A search through crystals that contain tin for a wanted minimum direct gap

To find the crystal among 9 crystals that contain tin whose minimum direct gap is 0.561 eV, within 0.040 eV, the candidates were calculated one by one with FLEUR at the LDA (VWN) level. For the structures, I used geometries that had been relaxed earlier with r2SCAN+D3(BJ). Since the mean atomic mass is already available for every candidate, it is given in the following table.

```
candidate          mean atomic mass (u)
SnO (Pmn2_1)                       67.4
SnSe2 (CdI2 type)                  92.2
HfSnS4 (P3m1)                      70.9
SnS2 (R-3m)                        60.9
Hf2Sn2SeS7 (P3m1)                  74.8
SnSeS (P2/m)                       76.6
CdSnO2 (P4mm)                      65.8
PtSnSe4 (P2/m)                    104.9
GeSn2Se6 (P-31m)                   87.1
```

For crystals that contain tin, earlier results indicate that a higher mean atomic mass usually goes together with a smaller minimum direct gap. This helped in deciding which candidate to try. Starting with HfSnS4, the minimum direct gap comes out as 1.629 eV. As this is too high, a crystal with a higher mean atomic mass was needed, so PtSnSe4 (mean atomic mass of 104.9 u) came next and gave 0.577 eV. This value is sufficiently close to the target, so this crystal is the one the search was aiming for.